Here we look for a pressure that brings the minimum direct gap of YScAl2O6 (P-3m1) to 4.070 eV. The tolerance is 0.020 eV. The runs use PBEsol in VASP. We did not relax the structures with the same method. That step was done with PBE. Only a fixed set of settings can be run: 0, 2.5, 5 and 10 GPa.

The first run, at 0 GPa, gives 3.990 eV. Since the first setting was at the end of the list and gave a value that is too low, the remaining settings all lie on one side. We take 5 GPa. The result is 4.161 eV. From the last two runs, a linear estimate puts the target at about 2.3 GPa. We take 2.5 GPa, the closest available. It gives 4.078 eV. That falls within the tolerance. We are done after three runs.